Target: a Debye temperature of 669.5 K, within 20.0 K. Candidates: 11 crystals of space group P-43m. Method: WC in SIESTA, one candidate per run. Earlier calculations provide the following values of mean nearest-neighbour distance.

| candidate | mean nearest-neighbour distance (Å) |
|---|---|
| Zn3PbTe4 | 2.7150 |
| SiC7 | 1.6368 |
| Ga4Sb3P | 2.5223 |
| Hg4Te3S | 2.6530 |
| ZnCd3S4 | 2.4205 |
| Zn3CdO4 | 2.0060 |
| ZnCd3O4 | 2.0607 |
| ZnCd3Te4 | 2.7222 |
| Cd3PbTe4 | 2.8545 |
| ZnCd3Se4 | 2.5382 |
| Hg3PbTe4 | 2.8489 |

Earlier results for crystals of space group P-43m show that a larger mean nearest-neighbour distance mostly goes with a lower Debye temperature. This guides the choice.

1. The search begins with ZnCd3O4, which gives 227.0 K.
2. Since the value is too low, we try SiC7. Its mean nearest-neighbour distance of 1.6368 Å is smaller. The result is 1714.5 K.
3. The last two results suggest, by a linear estimate, a mean nearest-neighbour distance of about 1.9346 Å. Zn3CdO4 is closest among those left, at 2.0060 Å. It yields 365.2 K.

The search found no matching crystal. Judging by the results and the guiding rule, the wanted mean nearest-neighbour distance lies between 1.6368 Å and 2.0060 Å. The untried candidates all fall outside these limits. Of the computed crystals, Zn3CdO4 came nearest, at 365.2 K.